## Screening of crystals with the cubic perovskite structure for a target elastic constant C12

Among 12 crystals with the cubic perovskite structure, one with an elastic constant C12 of 120 GPa, within 5 GPa, is to be found. Candidates are calculated one at a time with PET-OMAD-S in UPET 0.3.1. Earlier calculations give the following values of mean nearest-neighbour distance for the candidates.

```
candidate	mean nearest-neighbour distance (Å)
BaWO3	2.181
PbTiO3	2.122
KMgF3	2.161
NbPbO3	2.190
RbPbI3	3.376
KMgH3	2.153
CsCdF3	2.417
KCdCl3	2.792
RbCdCl3	2.801
RbSnI3	3.308
BaTiO3	2.152
SrWO3	2.150
```

Among crystals with the cubic perovskite structure, a larger mean nearest-neighbour distance has mostly gone with a lower elastic constant C12 in earlier results. The choice is guided by this.

The search starts with KCdCl3, for which an elastic constant C12 of 19 GPa is obtained. To bring the result up, SrWO3 is calculated next, with a smaller mean nearest-neighbour distance of 2.150 Å. It gives 120 GPa. With this, a crystal matching the target of 120 GPa is identified. The search ends here.